Aim: find the pressure at which the mean nearest-neighbour distance of PbTe (CsCl type) reaches 3.38 Å, within 0.01 Å. Calculations with r2SCAN+SOC in VASP answer this. Only the settings 0, 1.5, 3 and 4.5 GPa can be computed.

The first run, at 0 GPa, gives 3.45 Å. Result so far: too high. From physics, pressure usually brings the atoms closer together. The search therefore continues with 1.5 GPa, which gives 3.41 Å. From the last two runs, a straight line puts the target at about 2.6 GPa. At 3 GPa, the closest setting, the run gives 3.38 Å. This matches 3.38 Å within the tolerance. The search stops after three runs.